Finding the biaxial strain in the (110) plane that gives BaS3 (P-42_1m) a target Poisson's ratio

We want the biaxial strain in the (110) plane at which BaS3 (P-42_1m) has a Poisson's ratio of 0.246, to within 0.001. The runs use PBEsol in Quantum ESPRESSO 7.5. The available settings are -3, -2, -1 and 0 %. There are no runs at any other setting.

First run, at 0 %: 0.243. We started at one end of the settings and landed too low. So the search continues on the only side left, with −1 %, giving 0.246. That is within the tolerance, so the search stops here.